This section finds, by rSCAN calculations in GPAW 26.7.0, the pressure at which the mean nearest-neighbour distance of W (bcc) comes within 0.0020 Å of 2.7116 Å. Calculations are available only at 0, 4, 8 and 12 GPa.

At 0 GPa, the calculation yields 2.7433 Å. The result is too high. The next setting, 4 GPa, was taken on the side indicated by the fact that pressure usually brings the atoms closer together. It gave 2.7319 Å. By a linear estimate from the two latest runs, the target lies at about 11.1 GPa. The run is made at 12 GPa, the nearest possible setting, and gives 2.7110 Å. This is within the tolerance of the target, and the search ends.